**Search for the strain along [001] under uniaxial stress that gives CsKHI (P4mm) a target minimum direct gap**

Target: a minimum direct gap of 5.102 eV for CsKHI (P4mm), within 0.004 eV, reached by adjusting the strain along [001] under uniaxial stress. Each run is a G0W0@PBE calculation in ABINIT 10.8.3. Structures were relaxed beforehand with LDA, not with the method used here. Calculations are possible at 0, +1, +2 and +3 % and at no other setting.

At +3 %, the first result is 5.217 eV. The result from the first run, made at one end of the settings, is too high. The search is thus confined to one side, and +2 % follows. The value obtained is 5.137 eV. The step went the right way and fell short, so 0 % is tried next. It gives 5.102 eV. The target is reached within the tolerance, and the search is stopped.